Among 8 crystals of four elements, we search for one with a volume per atom of 11.2 Å³ within 0.5 Å³, calculating each candidate separately with LAK in VASP. The table gives the known mean atomic mass of the candidates.

| candidate | structure | mean atomic mass (u) |
|---|---|---|
| Si3Ge5SnPb | Cm | 77.3 |
| Ni2Ru2SiGe | P4mm | 70.0 |
| Mg3Cd3Se4S2 | Cm | 65.8 |
| Sr2AlBiO6 | Fm-3m | 50.7 |
| HfCoPt2Si4 | Pm | 92.5 |
| K2TaNbO6 | Amm2 | 44.8 |
| TaNb2VO8 | Cmmm | 45.5 |
| SrTiGa2O6 | R32 | 37.1 |

Since earlier results for crystals of four elements show that a higher mean atomic mass mostly comes with a larger volume per atom, the mean atomic mass serves as a guide.

1. We begin with Sr2AlBiO6 and obtain 12.8 Å³.
2. To bring the value down, K2TaNbO6 is calculated (mean atomic mass 44.8 u, lower): 13.2 Å³.
3. The value for K2TaNbO6 went the wrong way, which shows that mean atomic mass alone does not decide the outcome. We go on. To bring the result down, the search picks a crystal with a lower mean atomic mass: SrTiGa2O6 (37.1 u). It gives 11.3 Å³.

Here we have found the crystal in question, and no further run is needed.